### Locating the share of Sb replaced by Ge that yields a desired maximum gap near the Fermi level for AlGa3Sb4 (P-43m)

We determine the share of Sb replaced by Ge at which AlGa3Sb4 (P-43m) attains a maximum gap near the Fermi level of 0.343 eV to within 0.005 eV, using PBE+D3(BJ) in SIESTA. The accessible settings are restricted to 0, 6.25, 12.5 and 25 %.

At 25 %, the initial calculation yields 0.447 eV. The opening run at the edge of the range produced a value that is too high. With one side excluded, the search continues at 6.25 %, which yields 0.364 eV. The last two results, joined by a straight line, meet the target at roughly 1.5 %. At 0 %, the nearest setting, the calculation yields 0.342 eV. This value falls inside the tolerance, which concludes the search.